### Dependence of the volume per atom of KCrS2 (R-3m) on biaxial strain in the (0001) plane

For KCrS2 (R-3m), the biaxial strain in the (0001) plane was sought at which the volume per atom equalled 19.0 Å³ to within 0.1 Å³. The volume per atom was calculated with PBEsol using GPAW. The calculations were restricted to -3.6, -2.4, -1.2 and 0 %, and no other settings were available.

The search began at 0 %, where the result was 19.6 Å³. The current value was too high, and because stretching a crystal usually gives it more volume, the search turned to the side this implied. At -2.4 % the result was 19.0 Å³. This value satisfied the tolerance set for the target, and the search finished after two runs in total.